Objective: the biaxial strain in the (111) plane at which Li2O (antifluorite) has a volume per atom of 7.922 Å³, to within 0.020 Å³. Method: MACE-MPA-0+D3(BJ) as implemented in MACE 0.3.16. Calculations are available only at the following settings: -1.6, -0.8, 0, +0.8 and +1.6 %.

The search starts at 0 %, giving 7.960 Å³. The current value is too high. Since stretching a crystal usually gives it more volume, the next run uses -1.6 % and gives 7.805 Å³. The target lies between the results at -1.6 % and 0 %. So the next run is at -0.8 %, between them. It gives 7.882 Å³. The target of 7.922 Å³ falls between the results of the adjacent settings -0.8 % and 0 %, and neither result lies within the tolerance, so no setting qualifies. The best available is 0 %, giving 7.960 Å³. Interpolating linearly gives an estimate of about -0.39 %.